The task was to find the biaxial strain in the (100) plane at which the mean nearest-neighbour distance of AlIn2N3 (Cmc2_1) reached 1.9829 Å, within 0.0009 Å. This was determined with PBE calculations in ABINIT. Runs were possible only at -2.4, -1.6, -0.8 and 0 %.

Run one was done at -1.6 % and gave 1.9882 Å. It was known that stretching a crystal usually moves its atoms apart. As the current value was too high, the search moved to -2.4 %, which gave 1.9824 Å. That value lay within the tolerance, and the search was closed.